At which strain along [001] under uniaxial stress does the band gap of BaSn2PbO6 (P4/mmm) reach 1.95 eV, within 0.01 eV? Calculations with r2SCAN in GPAW answer this. Each candidate setting must come from this list: -0.5, 0, +0.5 and +1 %.

The first run, at 0 %, gives 1.91 eV. That is too low, and one run does not show which way to go, so we try −0.5 %. It gives 1.95 eV. That is within the tolerance, so the search stops here.